Finding the share of Te replaced by Se that gives Cd4HgTe5 (Imm2) a chosen volume per atom

Suppose we want the volume per atom of Cd4HgTe5 (Imm2) to be 31.441 Å³, within 0.300 Å³. At which share of Te replaced by Se does this happen? We find out through calculations with r2SCAN, run in VASP 6.6.1. Only 0, 40, 60, 80 and 100 % are available as settings for the runs, and any answer must be chosen from among them.

The first run is made at 0 % and gives a value of 35.320 Å³. Since the first run sat at the edge of the available settings and its value was too high, all remaining candidates lie on one side. Of these, 60 % comes next, and it gives 31.461 Å³. That is close enough to 31.441 Å³, so the answer is 60 %, where the value is 31.461 Å³. Altogether we needed two runs.